The search is for one of 9 crystals of space group Pm with an effective hole mass of 1.315 mₑ, give or take 0.040 mₑ. Each candidate is calculated in turn with PBE in Quantum ESPRESSO. These calculations start from structures that had already been relaxed with another method, PBEsol.

The band gap of every candidate is known from previous calculations. Here they are:

```
candidate   band gap (eV)
ZrHfGeSnO8            2.1
Al4SeS3               1.8
ZnCd3Se2S2            0.9
YAlN2                 1.0
In4SeS3               0.7
La8Se3S3N4            1.0
Zn4SeS3               1.9
Ga4SeS3               1.7
ZrSi4GeN8             2.6
```

Past results for crystals of space group Pm point the way, since a larger band gap in these crystals has mostly come with a larger effective hole mass.

We start with La8Se3S3N4, which comes out at 1.076 mₑ. That falls short of the target, which points to a larger band gap. The choice is Ga4SeS3, with a band gap of 1.7 eV, and it comes out at 0.586 mₑ. The result for Ga4SeS3 moved away from the target, against the rule of thumb, so the band gap is not all that counts. The search goes on. Since the value falls short, we look for a larger band gap and choose ZrSi4GeN8, with 2.6 eV. Its result is 1.321 mₑ. That settles it: this crystal is the one we were after.